At which pressure the lattice parameter a of ZrTiS4 (P-3m1) comes to 3.534 Å, within 0.002 Å, is settled here by calculations with r2SCAN+D3(BJ) in VASP. Within this work, runs are possible at 0, 0.5, 1, 1.5 and 2 GPa and at no other settings.

Starting at 0 GPa, the calculation gives 3.548 Å. It is known that pressure usually shortens the lattice parameters. With the present value too high, the next run therefore uses 0.5 GPa, which yields 3.540 Å. Drawing a straight line through the last two results puts the target at about 0.88 GPa, so the next run is at 1 GPa, the nearest setting available. It gives 3.533 Å. The tolerance is satisfied at this point, which concludes the search.